The question addressed here is the pressure needed for the change in volume per atom of BAs (zinc blende) to reach −5.2 % within 0.3 %. It is answered by PBEsol calculations run in CP2K. Calculations are available only at 3, 6, 9 and 12 GPa.

The initial run is made at 6 GPa and gives −4.1 %.

This is too high, and a single run does not show which direction lowers it, so a second run is made at 9 GPa. It gives −5.8 %. The search ends without a suitable setting. The target −5.2 % lies between the results for the neighbouring settings 6 GPa and 9 GPa, but neither falls within the tolerance. The closest is 9 GPa, with −5.8 %, and a straight line between the two results reaches the target at about 7.9 GPa.